# Crystals of space group Pm screened by formation energy

This experiment searches 10 crystals of space group Pm for a formation energy of −0.24 eV/atom, with a tolerance of 0.04 eV/atom. The formation energy of each candidate is obtained separately with PBE+D3(BJ) in GPAW.

The mean nearest-neighbour distance of each candidate is known from earlier calculations and is listed below.

| candidate | mean nearest-neighbour distance (Å) |
|---|---|
| InSb3Te3Se3 | 2.8582 |
| HfSnTe2Se2 | 2.7448 |
| AlGaIn2Te2Se2 | 2.5836 |
| WMoTeSe2S | 2.5185 |
| HfWSe2S2 | 2.4952 |
| TaNbW2Se6S2 | 2.4975 |
| Sb4TeSe3S2 | 2.7673 |
| W3MoS8 | 2.4112 |
| HfTaSe2S2 | 2.5273 |
| Ti2Br3Cl3 | 2.4599 |

Within crystals of space group Pm, the mean nearest-neighbour distance and the formation energy have so far tended to rise together, those with a larger mean nearest-neighbour distance mostly having a higher formation energy. This informs the selection. The first candidate is W3MoS8, and its formation energy comes out at −0.80 eV/atom. Too low. Moving to a larger mean nearest-neighbour distance, the search takes AlGaIn2Te2Se2, whose mean nearest-neighbour distance is 2.5836 Å, and obtains −0.38 eV/atom. The result falls short of the target. The next candidate therefore has a larger mean nearest-neighbour distance: HfSnTe2Se2 (2.7448 Å), which gives −0.62 eV/atom. HfSnTe2Se2 does not follow the working rule: its result lies further from the target. The mean nearest-neighbour distance cannot be the whole story, so the search proceeds. Since the value lies below the target, InSb3Te3Se3 is chosen for its larger mean nearest-neighbour distance of 2.8582 Å. Its result is −0.23 eV/atom. This crystal is therefore the one sought, and no further candidates are examined.